This part searches for a value of the biaxial strain in the (001) plane that brings the density of SnS (Pnma) to 4.892 g/cm³. Results within 0.010 g/cm³ count as a match. The method is MACE-MPA-0, and the program is MACE. Runs are possible only at the following settings: -3, -1.5, 0, +1.5 and +3 %.

The first calculation is at 0 %. The result is 4.787 g/cm³. So far the result is too low. Since stretching a crystal usually lowers its density, the next setting should be -1.5 %. The run with -1.5 % gives 4.848 g/cm³.

A straight line through the last two runs reaches the target at about -2.6 %. The nearest available setting is -3 %. It gives 4.894 g/cm³. At -3 %, the value is 4.894 g/cm³. This counts as a match for 4.892 g/cm³. In total, three runs were made.